Setting the electronic permittivity of WMo3S8 (Cm) by varying the strain along [001] under uniaxial stress

The aim is the strain along [001] under uniaxial stress at which WMo3S8 (Cm) has an electronic permittivity of 12.788, to within 0.007. Calculations use PBE+D3(BJ) in the unnamed code. The available settings are 0, +0.5, +1 and +1.5 %. No other setting can be run.

First, 0 %: the run gives 12.745.

The opening run, at the extreme setting, gave a value below the target. That leaves settings on a single side, and +0.5 % came next, with a result of 12.784. This is within the tolerance. The search is complete after two runs.